### A screen of crystals that contain gallium by maximum zone-centre phonon frequency without LO shift

Among 10 crystals that contain gallium, the search looks for one with a maximum zone-centre phonon frequency without LO shift of 336 cm⁻¹ (within 10 cm⁻¹). Each candidate is calculated separately with PBEsol in the unnamed plane-wave code. Previous calculations provide the bulk modulus of each candidate. They are summarised in the table below.

| candidate | bulk modulus (GPa) |
|---|---|
| GaIn3Sb2P2 (R3m) | 54.8 |
| Ga2SiS (I-42d) | 66.8 |
| AlGaInSb3 (Cm) | 49.2 |
| AlGaAu (half-Heusler) | 104.8 |
| AlGa2In2P5 (R3m) | 76.2 |
| Al3GaInAs5 (R3m) | 67.6 |
| Na2GaInS4 (I-4) | 31.9 |
| Ga6AsN5 (P31m) | 154.8 |
| GaCu2BS4 (I-42m) | 105.9 |
| AlGa2InO6 (P-3m1) | 198.1 |

Earlier results for crystals that contain gallium show that those with a higher bulk modulus mostly have a higher maximum zone-centre phonon frequency without LO shift. This guides the choice of candidates. The search begins with AlGaInSb3, which gives 306 cm⁻¹. To bring the result up, the search picks a crystal with a higher bulk modulus: Ga2SiS (66.8 GPa). It gives 402 cm⁻¹. Drawing a straight line through the last two points gives a bulk modulus of roughly 54.7 GPa for the target, and the nearest remaining candidate, GaIn3Sb2P2 (54.8 GPa), yields 335 cm⁻¹. This is the crystal that was looked for, found after three runs.